## Which pressure gives Li5BiO (F-43m) the band gap we want?

For Li5BiO (F-43m), the aim is a band gap of 1.2 eV, within 0.1 eV. The question is what pressure gets there, and r2SCAN+D4 calculations in VASP 6.6.1 answer it. Runs are possible at 0, 2, 4 and 8 GPa, and at no other settings.

The search opens at 0 GPa, with a result of 0.5 eV. A shortfall at the very edge of the range tells us where not to look. The search therefore continues on the one remaining side with 2 GPa, which returns 0.7 eV. Drawing a straight line through the last two results points to roughly 7.0 GPa. The closest setting on offer, 8 GPa, yields 1.2 eV. This lands close enough to the target of 1.2 eV, and the search stops there.